We look for a crystal with a density of states near the Fermi level of 0.58 states/eV per atom, within 0.01 states/eV per atom, among 10 films that contain nitrogen, calculating one candidate after another with PBEsol in Quantum ESPRESSO. Here are the candidates alongside their mean nearest-neighbour distance, as found in earlier calculations.

```
candidate	crystal structure	film	mean nearest-neighbour distance (Å)
ZrHfN2(11-20)	P-6m2	6.3 Å	2.126
Hf5NbN6(100)	C2/m	9.5 Å	2.160
VN(11-20)	WC type	5.4 Å	1.942
Zr4AsN3(10-10)	–	11 Å, As at the surface	2.338
HfTiCN(11-20)	R3m	9.4 Å	2.087
ZrNbCN(110)	P4/mmm	9.0 Å	2.155
ZrHfNbN3(010)	Imm2	8.9 Å	2.182
Hf6CN5(100)	C2/m	13.5 Å	2.206
WMoN(110)	Imma	4.5 Å	1.978
Hf2Ti2C3N(11-20)	R-3m	4.7 Å	2.138
```

Previous results for films that contain nitrogen suggest a useful rule: where the mean nearest-neighbour distance is larger, the density of states near the Fermi level is mostly lower. The search makes use of this. First up is VN(11-20): its density of states near the Fermi level comes out at 0.76 states/eV per atom. Too high, so we turn to a larger mean nearest-neighbour distance, choosing WMoN(110) (1.978 Å), which gives 0.94 states/eV per atom. The result for WMoN(110) is further from the target than before, against the rule of thumb, which means the mean nearest-neighbour distance does not tell the whole story. The search goes on regardless. To bring the value down, the next choice has a larger mean nearest-neighbour distance: Hf5NbN6(100), at 2.160 Å, giving 0.50 states/eV per atom. A linear estimate from the two latest results places the target at about 2.127 Å in mean nearest-neighbour distance. ZrHfN2(11-20), at 2.126 Å, is the closest remaining candidate, giving 0.58 states/eV per atom. With that result, the search has found its crystal, after four runs.